Which biaxial strain in the (0001) plane puts the volume per atom of CuAgCl2 (P3m1) at 23.79 Å³, within 0.04 Å³? Calculations with PBE in VASP settle it. Runs are only available at 0, +1.2, +2.4 and +3.6 %.

I started at +3.6 % and got 24.06 Å³. Stretching a crystal usually gives it more volume. With the current value too high, that points to +2.4 %, and the run there gives 23.78 Å³. That meets the target of 23.79 Å³ within the tolerance, so no further runs are needed.